Calculations in VASP 6.6.1 with PBEsol give the minimum optical phonon frequency of one candidate at a time. The search covers 11 crystals of space group P2_13. The target is 100.43 cm⁻¹, within 3.00 cm⁻¹. From earlier calculations, we already have the mean nearest-neighbour distance for each candidate:

```
candidate  mean nearest-neighbour distance (Å)
NiSi                                     2.342
IrSbS                                    2.461
IrAsSe                                   2.453
FeSi                                     2.261
GaPd                                     2.532
PdBiSe                                   2.641
RuGe                                     2.453
PtBiSe                                   2.650
AlPd                                     2.548
AlPt                                     2.596
PtSi                                     2.446
```

A rule from earlier results applies to crystals of space group P2_13. Those with a larger mean nearest-neighbour distance mostly have a lower minimum optical phonon frequency. So the mean nearest-neighbour distance guides the choice.

Candidate one is IrAsSe. Its calculated minimum optical phonon frequency is 116.70 cm⁻¹. Too high. We move to a larger mean nearest-neighbour distance and pick GaPd (2.532 Å). The result is 99.55 cm⁻¹. Close enough. This is the crystal with a result near 100.43 cm⁻¹, and no more candidates are needed.